Which of 9 crystals of the CdI2 type has a density of 6.2 g/cm³, within 0.2 g/cm³? The density is calculated with PBE+D4 in GPAW, one candidate at a time. The mean atomic mass of each candidate is already known and is listed below.

```
candidate  mean atomic mass (u)
ZrSe2                     83.06
TiSe2                     68.60
HfS2                      80.87
PtSe2                    117.67
SnSe2                     92.22
SnS2                      60.94
TaSe2                    112.96
HfTe2                    144.56
ZrS2                      51.78
```

The choice is guided by a trend seen earlier for crystals of the CdI2 type. Those with a higher mean atomic mass mostly show a higher density.

The search begins with PtSe2, whose density is 9.8 g/cm³. Above the target. Next is SnS2, with a mean atomic mass of 60.94 u, which is lower. The calculation gives 4.5 g/cm³. The linear estimate from the last two results is a mean atomic mass of about 79.14 u. The closest remaining candidate is HfS2 (80.87 u). It gives 6.1 g/cm³. This crystal is the one that was looked for, so the search stops here.